Among 10 crystals of space group Pmm2, a crystal with a Debye temperature of 403 K, within 10 K, was sought by calculating the Debye temperature of one candidate after another with MACE-MPA-0 in MACE. The following table lists the candidates with their previously known mean atomic masses.

| candidate | mean atomic mass (u) |
|---|---|
| NaLaSn2O6 | 49.5 |
| AlAg6Sn | 99.1 |
| MnCoNi5Pd | 64.2 |
| TaZn2SbAs4 | 91.6 |
| AlCuRu2 | 73.2 |
| Co2AgIr | 104.5 |
| MgZnHg2Te4 | 125.2 |
| Ni2AgSn | 86.0 |
| Si2Ge3Sn2C | 65.4 |
| Fe2CoNi | 57.3 |

The choice was guided by earlier results for crystals of space group Pmm2, in which a higher mean atomic mass usually accompanied a lower Debye temperature.

The search begins with MnCoNi5Pd, which gives 463 K.

The value being too high, the search turns to AlCuRu2, which has a higher mean atomic mass (73.2 u). Its calculated value is 407 K.

Its result meets the target of 403 K within the tolerance, which identifies it as the crystal sought.